### GeSb2Te4 (single layer): finding the biaxial strain in its plane that gives a chosen mean nearest-neighbour distance

The task is to find the biaxial strain in its plane that gives GeSb2Te4 (single layer) a mean nearest-neighbour distance of 2.9606 Å, to within 0.0020 Å. The mean nearest-neighbour distance is calculated with PBE in GPAW 26.7.0. Runs are possible at -2, -1, 0, +1 and +2 % and at no other setting.

A first calculation at +1 % gives 2.9923 Å. At this stage the value is too high. Because stretching a crystal usually moves its atoms apart, the search moves to 0 %. The result is 2.9819 Å. By a linear estimate, the target lies at about -2.0 %. The closest setting we can use is -2 %, which gives 2.9609 Å. This lies within the tolerance. The search ends here.